# The mean nearest-neighbour distance of Co3RuSi8 (Cmmm) as a function of pressure

At which pressure does the mean nearest-neighbour distance of Co3RuSi8 (Cmmm) reach 2.276 Å, within 0.002 Å? We answered this with calculations using PBEsol in VASP. The available runs are restricted to 0, 4, 8 and 12 GPa, and intermediate settings were not computed.

We started at 0 GPa, which gives 2.305 Å.
The value so far is too high, and since pressure usually brings the atoms closer together, the next run moved to 8 GPa, which gave 2.275 Å.
The result falls within the tolerance, so no further runs are needed. In total the search took two runs.